Search among crystals with the rock-salt structure that contain arsenic for a target Debye temperature

The aim was to find, among 9 crystals with the rock-salt structure that contain arsenic, one whose Debye temperature is 543.53 K to within 8.00 K. I used MACE-MPA-0 in MACE and calculated one candidate at a time.

The table below lists the mean nearest-neighbour distance of each candidate, taken from earlier calculations.

| candidate | mean nearest-neighbour distance (Å) |
|---|---|
| BAs | 2.333 |
| InAs | 2.860 |
| GaAs | 2.666 |
| AsTe | 2.957 |
| YAs | 2.922 |
| TiAs | 2.568 |
| AlAs | 2.638 |
| LaAs | 3.102 |
| ScAs | 2.746 |

For crystals with the rock-salt structure that contain arsenic, earlier results indicate that a larger mean nearest-neighbour distance mostly goes with a smaller value of Debye temperature, and I chose the candidates with this in mind.

The first candidate is AlAs, and its Debye temperature comes out as 362.70 K.

The result lies below the target, so the next candidate was BAs, with a smaller mean nearest-neighbour distance of 2.333 Å. Its result is 541.57 K.

I therefore take this crystal as the answer to the search, after two runs in total.